# Data on TiSi4C5 (R3m): strain normal to the plane versus biaxial strain in the (0001) plane

Calculations with PBEsol in VASP 6.6.1 were used to determine at which biaxial strain in the (0001) plane the strain normal to the plane of TiSi4C5 (R3m) comes to −0.7 %, within 0.1 %. Runs are available at -2, -1, +1 and +2 % and at no other settings, which means the setting in question can only be one of these.

The first run, at −2 %, gives 0.7 %.

It is known that a crystal that is stretched in a plane usually gets thinner across it. With the current value too high, this pointed the search toward +1 %, and the run there gave −0.3 %.

Drawing a straight line through the two most recent points puts the target at roughly +2.2 %, and the run at +2 %, the nearest available setting, yields −0.7 %.

This satisfies the tolerance, and the search is complete.